Adjustment of pressure to reach a specified lattice parameter b for Co3NiSi8 (Cmmm)

For Co3NiSi8 (Cmmm), the pressure yielding a lattice parameter b of 10.56 Å to within 0.01 Å is sought. PET-MAD-S 1.6 calculations with UPET are used for this purpose. The search was confined to the discrete settings 0, 4, 8 and 16 GPa.

A value of 10.64 Å results from the initial calculation at 0 GPa.

Because pressure usually shortens the lattice parameters and the current value was too high, 4 GPa was chosen for the next run, giving 10.56 Å.

The tolerance is therefore satisfied, and the search was completed after two runs.